**Screening films with (111) faces for a target work function**

We sought, among 12 films with (111) faces, a crystal with a work function of 3.85 eV to within 0.10 eV. Candidates were calculated one after another with PBE using VASP 6.6.1.

The following table gives the mean nearest-neighbour distance of the candidates, taken from earlier calculations.

<table>
<tr><th>candidate</th><th>crystal structure</th><th>film</th><th>mean nearest-neighbour distance (Å)</th></tr>
<tr><td>K(111)</td><td>–</td><td>12 Å, K at the surface</td><td>4.443</td></tr>
<tr><td>HfIr3(111)</td><td>Cu3Au type</td><td>9.2 Å</td><td>2.743</td></tr>
<tr><td>Al3Sn2(111)</td><td>–</td><td>12 Å, Sn at the surface</td><td>2.855</td></tr>
<tr><td>NbRu3(111)</td><td>Cu3Au type</td><td>4.5 Å</td><td>2.575</td></tr>
<tr><td>Cu3Pt(111)</td><td>Cu3Au type</td><td>8.6 Å</td><td>2.605</td></tr>
<tr><td>Au3Pd(111)</td><td>Cu3Au type</td><td>7.1 Å</td><td>2.874</td></tr>
<tr><td>Zr9AlTl2(111)</td><td>–</td><td>8 Å, Tl at the surface</td><td>3.009</td></tr>
<tr><td>LaBi3(111)</td><td>–</td><td>9 Å, Bi at the surface</td><td>3.409</td></tr>
<tr><td>NiAs2(111)</td><td>–</td><td>10 Å, As at the surface</td><td>2.511</td></tr>
<tr><td>Rh(111)</td><td>fcc</td><td>19.7 Å</td><td>2.686</td></tr>
<tr><td>Sr6CaY(111)</td><td>–</td><td>14 Å, Y at the surface</td><td>3.961</td></tr>
<tr><td>Ni3Ag2(111)</td><td>–</td><td>10 Å, Ag at the surface</td><td>2.478</td></tr>
</table>

The choice of candidates was guided by earlier results for films with (111) faces, in which a larger mean nearest-neighbour distance mostly goes with a smaller work function.

The search started with K(111), whose work function comes out as 2.19 eV. Since the result is too low, LaBi3(111), whose mean nearest-neighbour distance is smaller at 3.409 Å, was calculated next, giving 3.81 eV. With the tolerance met, this crystal is identified as the one sought.